## Selection of a crystal with a given mean nearest-neighbour distance from crystals that contain oxygen

Among 13 crystals that contain oxygen, a crystal with a mean nearest-neighbour distance of 2.165 Å (tolerance 0.020 Å) is sought. Each candidate is calculated separately with PBE in VASP. For guidance, the previously known mean atomic mass of each candidate is listed.

```json
[
  {"candidate": "LaTiAl2O6", "structure": "P4/mmm", "mean atomic mass (u)": 34},
  {"candidate": "LaNbO4", "structure": "P2_1/c", "mean atomic mass (u)": 49},
  {"candidate": "ZrSnPb2O6", "structure": "I4mm", "mean atomic mass (u)": 72},
  {"candidate": "GeO2", "structure": "P4_12_12", "mean atomic mass (u)": 35},
  {"candidate": "TaHgO3", "structure": "cubic perovskite", "mean atomic mass (u)": 86},
  {"candidate": "Mn2InBiO6", "structure": "R3", "mean atomic mass (u)": 53},
  {"candidate": "HfTiGaCuO6", "structure": "R3", "mean atomic mass (u)": 46},
  {"candidate": "Ta2VO6", "structure": "P-42_1m", "mean atomic mass (u)": 57},
  {"candidate": "Sr4ZrHf2NbO12", "structure": "I4/mmm", "mean atomic mass (u)": 54},
  {"candidate": "GaBiO3", "structure": "P6_3/mmc", "mean atomic mass (u)": 65},
  {"candidate": "Ba2TlReO6", "structure": "Fm-3m", "mean atomic mass (u)": 76},
  {"candidate": "VMnO4", "structure": "Cmmm", "mean atomic mass (u)": 28},
  {"candidate": "CdSeO4", "structure": "Pmn2_1", "mean atomic mass (u)": 43}
]
```

In earlier results for crystals that contain oxygen, crystals with a higher mean atomic mass mostly also had a larger mean nearest-neighbour distance, and this is used to direct the search.

The first candidate is HfTiGaCuO6. Its mean nearest-neighbour distance is 1.955 Å. To raise the result, ZrSnPb2O6 is chosen, whose mean atomic mass is higher (72 u). Its value is 2.163 Å. This crystal is the one sought, and the search ends.